The task is to find, among 12 crystals of space group Immm, one with a minimum direct gap of 1.99 eV, give or take 0.07 eV. Each candidate is calculated in turn with optB88-vdW in CP2K 2026.2.

Previous work has computed the mean nearest-neighbour distance for each candidate. The table collects these values.

| candidate | mean nearest-neighbour distance (Å) |
|---|---|
| YAl2N3 | 2.08 |
| Hf3TiO8 | 2.02 |
| Hf3SnO8 | 2.08 |
| Hf3SiO8 | 1.92 |
| K2PdO2 | 2.35 |
| AlGa2N3 | 2.09 |
| AlIn2N3 | 2.19 |
| K2PdS2 | 2.74 |
| YGa2N3 | 2.16 |
| K2PdSe2 | 2.86 |
| Hf3GeO8 | 2.00 |
| Y2AlN3 | 2.24 |

For crystals of space group Immm, the mean nearest-neighbour distance and the minimum direct gap tend to move in opposite directions. Earlier results show that a larger mean nearest-neighbour distance mostly means a smaller minimum direct gap. The search follows that hint.

First up is Hf3SiO8, with a result of 2.78 eV. The result is too high. The next pick is Y2AlN3, with a larger mean nearest-neighbour distance of 2.24 Å. It returns 1.25 eV. By a linear estimate, the target sits at a mean nearest-neighbour distance of about 2.09 Å. The best match left is AlGa2N3, whose mean nearest-neighbour distance is 2.09 Å. The calculation gives 0.98 eV. The guide misleads here. The result for AlGa2N3 moved away from the target, showing that the mean nearest-neighbour distance is not everything. We keep going. To raise the result, the search moves to a smaller mean nearest-neighbour distance with Hf3GeO8 (2.00 Å), which gives 2.11 eV. A linear estimate from the last two results points to a mean nearest-neighbour distance near 2.01 Å. The closest remaining candidate is Hf3TiO8, with 2.02 Å. Its result is 2.48 eV. With Hf3TiO8, the value went the wrong way. The mean nearest-neighbour distance clearly does not tell the whole story. We continue. With the result too high, YAl2N3 follows, having a larger mean nearest-neighbour distance of 2.08 Å. It gives 1.99 eV. This crystal matches 1.99 eV closely enough. The search is over.